The question here is which of 10 crystals of space group P-3m1 has an effective hole mass of 1.1 mₑ, to within 0.1 mₑ. We calculate the effective hole mass for one candidate at a time with r2SCAN+D3(BJ) in the unnamed code.

The band gap of each candidate is already known from earlier calculations and is listed below.

| candidate | band gap (eV) |
|---|---|
| ScGaAu2S4 | 1.19 |
| Si2SeS3 | 1.34 |
| Al2Cd2Se5 | 1.08 |
| AlGaAg2O4 | 1.34 |
| ScGaAu2Se4 | 0.40 |
| WSeS | 0.97 |
| Zr3PtSe8 | 0.51 |
| LaLuAl2O6 | 3.98 |
| Pt3SnS8 | 1.04 |
| AlInCu2Se4 | 0.99 |

In earlier work on crystals of space group P-3m1, the effective hole mass has generally been larger where the band gap is larger, so we pick candidates with that in mind.

The search begins with ScGaAu2S4, giving 0.6 mₑ.

The result is too low. Choosing a larger band gap, we take AlGaAg2O4, whose band gap is 1.34 eV, and get 1.0 mₑ.

This is the crystal we were looking for, so the search ends here.